A target volume per atom for MgZnSiO4 (Imma): search over the biaxial strain in the (001) plane

The biaxial strain in the (001) plane is sought at which the volume per atom of MgZnSiO4 (Imma) reaches 9.968 Å³, within 0.010 Å³. This is answered by calculations with rigid-ion Morse in LAMMPS 22 Jul 2025. No settings other than -1.6, -0.8, 0, +0.8 and +1.6 % can be used for the runs.

The first run is made at 0 %. It gives 9.899 Å³.

The present value is too low. The side to search is set by a known relation: stretching a crystal usually gives it more volume. Accordingly +1.6 % is used. It yields 10.028 Å³.

The target is placed at about +0.86 % by a straight line through the last two runs. The run at +0.8 %, the nearest setting, gives 9.965 Å³.

The result is close enough to 9.968 Å³, and the search is complete.